Which of 15 crystals of space group C2/m has a formation energy of -1.25 eV/atom, within 0.10 eV/atom? Calculations with LAK in VASP answer this, one candidate at a time.

Previous calculations have already established the volume per atom of the candidates, and these values are listed here.

| candidate | volume per atom (Å³) |
|---|---|
| Ti2SiGeO8 | 9.707 |
| Pb2TeO5 | 18.007 |
| NbAs2 | 18.823 |
| Sc2Ge2O7 | 12.772 |
| Li5TaSe5 | 22.067 |
| Mg6Te5Se | 26.035 |
| Sc2Sn2O7 | 14.727 |
| Ti2SiGe | 15.545 |
| Mg6TeSe5 | 21.825 |
| Al3Cu | 14.871 |
| SiGeSn2O8 | 10.413 |
| W2SiGeO8 | 9.964 |
| Li5TaO5 | 9.874 |
| Pb2SO5 | 15.895 |
| SiGeSn2 | 29.418 |

Earlier results for crystals of space group C2/m show that those with a larger volume per atom mostly have a higher formation energy as well, and this guides the choice among the candidates.

1. The search starts with Sc2Sn2O7, and the result is -2.71 eV/atom.
2. Being too low, this points towards a larger volume per atom. The candidate Li5TaSe5, with a volume per atom of 22.067 Å³, gives -1.10 eV/atom.
3. A straight line through the last two results puts the target at a volume per atom of about 21.383 Å³. Of the candidates left, Mg6TeSe5 comes nearest, with 21.825 Å³, and it gives -1.21 eV/atom.

The value lies within the tolerance, so this is the crystal the search was meant to find.